For AlIn2SbAs2 (P3m1), we look for the pressure at which the lattice parameter c comes to 10.5187 Å within 0.0080 Å. All runs use PBEsol and are done in VASP 6.6.1. Runs can be done at 0, 1, 2 and 3 GPa, but not at any setting in between or beyond.

Our starting point is 0 GPa, which gives 10.6321 Å. Physics helps here: pressure usually shortens the lattice parameters. As the current value is too high, we move to 1 GPa. The result is 10.5726 Å. From a straight line through the two latest results, the target should be reached at about 1.9 GPa. Running at 2 GPa, the nearest option, gives 10.5190 Å. This result is close enough, so no further runs are needed.

Here is the full list of runs, kept in the order in which we made them.

| pressure (GPa) | c (Å) |
|---|---|
| 0 | 10.6321 |
| 1 | 10.5726 |
| 2 | 10.5190 |